Which biaxial strain in the (0001) plane brings the elastic constant C13 of ZnSiN2 (R3m) to 96.0 GPa? We accept anything within 1.0 GPa. To find out, we run PBE+D3(BJ) in Quantum ESPRESSO. Nothing between the listed points is computed. The available settings are -1.5, -0.75, 0, +0.75 and +1.5 %.

We start at -1.5 %. The result is 100.7 GPa. With the extreme setting yielding an excessive value in the first run, the remaining candidates all lie on a single side. The subsequent calculation at 0 % returns 90.8 GPa. The last two runs define a straight line. That line reaches the target around -0.79 %. So we go to -0.75 %, which gives 95.7 GPa. This is close enough to 96.0 GPa. We are done, after three runs.